Tuning the volume per atom of TiSi2 (Cmcm) by biaxial strain in the plane normal to [001]

To find the biaxial strain in the plane normal to [001] at which TiSi2 (Cmcm) had a volume per atom of 13.41 Å³, within 0.09 Å³, a series of r2SCAN calculations was run in the unnamed code. Runs could be performed only at -3.74, 0, +0.38, +2.28 and +4.91 %.

At 0 %, the first run gave 14.17 Å³. Because stretching a crystal usually gives it more volume, and the value obtained so far was too high, the appropriate next setting was −3.74 %. It gave 13.39 Å³. The result lay within the tolerance of the target, so the search for 13.41 Å³ was complete after two runs. According to an interpolation between the runs, exactly 13.41 Å³ corresponded to about −3.644 %.